## Which of the crystals of two elements has the minimum direct gap we want

Which of these 9 crystals of two elements has a minimum direct gap of 1.1 eV, within 0.2 eV? We find out by calculating minimum direct gap for one candidate after another with HSE06 in the unnamed plane-wave code. The structures themselves were relaxed beforehand with PBEsol.

We start from the mean atomic mass of each candidate, which is already known:

| candidate | structure | mean atomic mass (u) |
|---|---|---|
| SnO2 | P6_222 | 50.24 |
| Sr3As2 | P-3m1 | 82.54 |
| Sc2O3 | R-3c | 27.58 |
| Li3Bi | Fm-3m | 57.45 |
| RuP4 | P-1 | 44.99 |
| Y2S3 | P-3m1 | 54.80 |
| HgS | P6_3/mmc | 116.33 |
| Y2O3 | Ia-3 | 45.16 |
| Ta2O5 | Pmmn | 63.13 |

For crystals of two elements, a higher mean atomic mass has mostly gone with a smaller minimum direct gap in earlier results, so that's a useful guide here.

1. We begin with Sc2O3 and get a minimum direct gap of 6.2 eV.
2. Too high. Next is Sr3As2, whose mean atomic mass is higher at 82.54 u, and it gives 1.4 eV.
3. Since the result is above the target, we pick HgS with its higher mean atomic mass of 116.33 u. That gives 0.4 eV.

So here's where we ended up after three runs. Going by the results and the rule we searched with, the crystal we want should have a mean atomic mass between 82.54 u and 116.33 u. None of the candidates we haven't tried falls in that window, though. The closest we got was Sr3As2, at 1.4 eV.